# Dependence of the lattice parameter b of MgSn5O6 (Cm) on pressure

For MgSn5O6 (Cm), the pressure is sought that gives a lattice parameter b of 5.22 Å to within 0.02 Å. Each setting is evaluated with PBE+D3(BJ) in VASP. Runs can be carried out at 0, 5, 10 and 20 GPa, and at no other settings.

At 20 GPa, the initial calculation yields 5.17 Å. Given that pressure usually shortens the lattice parameters, and that the present value is too low, the setting 10 GPa follows. Its result is 5.28 Å. The target 5.22 Å falls between the results for 10 GPa and 20 GPa, which are adjacent settings. Both miss the tolerance. Closest: 20 GPa, at 5.17 Å. A straight line between the two results crosses the target near 15.5 GPa.